**The biaxial strain in the (100) plane at which Al3Ga3In2N8 (Pm) attains a given volume per atom**

A search was made for the biaxial strain in the (100) plane at which the volume per atom of Al3Ga3In2N8 (Pm) equals 11.98 Å³ to within 0.01 Å³, using PBEsol as implemented in VASP 6.6.1. Only the settings -1, -0.5, 0, +0.5 and +1 % can be examined, as the runs are restricted to these values.

The first calculation, at +1 %, gives 12.12 Å³.

Because stretching a crystal usually gives it more volume, a result that is too high points to the side of the range where 0 % lies, and the run at that setting gave 11.98 Å³.

That result falls within the tolerance, which brought the search to an end.